Among 16 crystals of space group R3m that contain selenium, I searched for one whose refractive index equals 3.13 to within 0.04, using PBEsol calculations in VASP, one candidate at a time. Each candidate's minimum direct gap was already available from earlier calculations. I list them here.

```json
[
  {"candidate": "MgZnTeSe", "minimum direct gap (eV)": 1.523},
  {"candidate": "TaCu3Se3S", "minimum direct gap (eV)": 2.038},
  {"candidate": "Ca2TeSe", "minimum direct gap (eV)": 2.531},
  {"candidate": "ZnPbTeSe", "minimum direct gap (eV)": 1.317},
  {"candidate": "NbAg3Te3Se", "minimum direct gap (eV)": 1.491},
  {"candidate": "Mg2SeS", "minimum direct gap (eV)": 2.602},
  {"candidate": "NbCu3Te3Se", "minimum direct gap (eV)": 1.413},
  {"candidate": "ZnAlAsSe", "minimum direct gap (eV)": 1.327},
  {"candidate": "Zn2SeS", "minimum direct gap (eV)": 1.432},
  {"candidate": "Zn3CdSeS3", "minimum direct gap (eV)": 1.428},
  {"candidate": "Li3NbTe3Se", "minimum direct gap (eV)": 1.904},
  {"candidate": "NaAsSe2", "minimum direct gap (eV)": 1.233},
  {"candidate": "Be4CdSe2S3", "minimum direct gap (eV)": 2.058},
  {"candidate": "MgZnSe2", "minimum direct gap (eV)": 1.567},
  {"candidate": "ZnBe3SeS3", "minimum direct gap (eV)": 2.610},
  {"candidate": "MgCd3SeS3", "minimum direct gap (eV)": 1.350}
]
```

Earlier results for crystals of space group R3m that contain selenium show that those with a larger minimum direct gap mostly have a lower refractive index. I used this to guide the choice of the next candidate.

For the first candidate, MgZnTeSe, the calculation gives 2.57. Since the result falls short of the target, the next candidate has a smaller minimum direct gap. I took NaAsSe2 (1.233 eV) and obtained 3.80. A linear estimate from the last two points gives a minimum direct gap of about 1.391 eV, so I chose NbCu3Te3Se, whose minimum direct gap of 1.413 eV is the nearest among the remaining candidates. This gives 3.15. That is within the tolerance of the target, and I stopped the search at this crystal.